This report covers a search among 14 crystals that contain gallium for an effective electron mass of 0.08 mₑ within 0.01 mₑ. Each candidate is calculated separately with LDA in GPAW 26.7.0.

Earlier calculations give the following values of band gap for the candidates.

```
candidate           band gap (eV)
Al3Ga2In3As8 (Pm)           0.586
AlGa2InAs4 (P-4m2)          0.426
Ga2Cu2Se3S (C2)             0.376
GaIn3Se3S (P3m1)            0.353
Sc5GaN6 (P-6m2)             0.860
Al2GaAs3 (P3m1)             1.118
GaBN2 (P3m1)                3.246
Al3GaSb2As2 (Cmm2)          0.435
GaB2As2P (P3m1)             0.397
Al2GaBAs4 (P-42m)           0.544
Cs2LiGaH6 (P-3m1)           1.451
GaAs (wurtzite)             0.454
Ga4TeSe2S (Cm)              0.619
Al2GaInN4 (P-42m)           2.075
```

Among crystals that contain gallium, a larger band gap has mostly gone with a larger effective electron mass in earlier results, and the search uses this to choose the next candidate.

First candidate: GaB2As2P. Calculated effective electron mass: 0.32 mₑ. Too high. Moving to a smaller band gap, GaIn3Se3S (0.353 eV) is calculated and yields 0.07 mₑ. That matches the target of 0.08 mₑ, so this crystal is the one sought. The search is complete after two runs.